### A screen of crystals of four elements for a chosen maximum zone-centre phonon frequency without LO shift

Using the unnamed code with PBEsol, we calculate the maximum zone-centre phonon frequency without LO shift of 15 crystals of four elements one at a time, until one reaches 249.5 cm⁻¹ within 20.0 cm⁻¹. Earlier calculations give the volume per atom of each candidate, listed below.

<table>
<tr><th>candidate</th><th>structure</th><th>volume per atom (Å³)</th></tr>
<tr><td>Al2CuAsSe2</td><td>I-4m2</td><td>21.797</td></tr>
<tr><td>Zr3Al3PdRh2</td><td>P-62m</td><td>16.979</td></tr>
<tr><td>Lu3YNi4Sb4</td><td>P-43m</td><td>19.874</td></tr>
<tr><td>Nb4VC2N3</td><td>P-6m2</td><td>10.471</td></tr>
<tr><td>BaGe2PbO6</td><td>P4/mmm</td><td>11.639</td></tr>
<tr><td>AlGaBiN</td><td>Pmm2</td><td>19.376</td></tr>
<tr><td>Sr2NbAlO6</td><td>Fm-3m</td><td>11.705</td></tr>
<tr><td>ZrTiPb2O6</td><td>Amm2</td><td>13.470</td></tr>
<tr><td>Zr2TiPtSi4</td><td>Pm</td><td>15.822</td></tr>
<tr><td>Ta2V2CN</td><td>P3m1</td><td>12.007</td></tr>
<tr><td>KScTi2O6</td><td>P4/mmm</td><td>11.155</td></tr>
<tr><td>Hf2TaC2N</td><td>P3m1</td><td>11.568</td></tr>
<tr><td>Zr2HfCN2</td><td>I4/mmm</td><td>11.955</td></tr>
<tr><td>Ti3Ta3SiGe2</td><td>P-62m</td><td>15.751</td></tr>
<tr><td>GeSn4Te2S3</td><td>R3m</td><td>25.552</td></tr>
</table>

Earlier results for crystals of four elements show that those with a larger volume per atom mostly have a lower maximum zone-centre phonon frequency without LO shift. This guides the choice of candidates.

For ZrTiPb2O6, the first candidate, the result is 787.8 cm⁻¹. Too high. Moving to a larger volume per atom, we try GeSn4Te2S3 (25.552 Å³) and get 220.2 cm⁻¹. With the result too low, we turn to Al2CuAsSe2, which has a smaller volume per atom (21.797 Å³). Result: 396.1 cm⁻¹. After three runs, no untried candidate has a volume per atom between 21.797 Å³ and 25.552 Å³, which is the range where the results and the search rule place the wanted crystal. Closest was GeSn4Te2S3, with 220.2 cm⁻¹.